We determine the biaxial strain in the (001) plane for which the density of HfO2 (P4_2/nmc) comes to 10.172 g/cm³, within 0.030 g/cm³, by a sequence of calculations with PBEsol in Quantum ESPRESSO 7.5. At settings other than 0, +1, +2 and +3 %, no runs could be done.

The first run, at 0 %, gives 10.693 g/cm³. It is known that stretching a crystal usually lowers its density. With the current value too high, the search therefore moves to +2 %, where the result is 10.352 g/cm³. A linear estimate from the last two results places the target near +3.1 %. The run is made at +3 %, the closest available setting, and yields 10.183 g/cm³. This lies within the tolerance, and the search ends after three runs.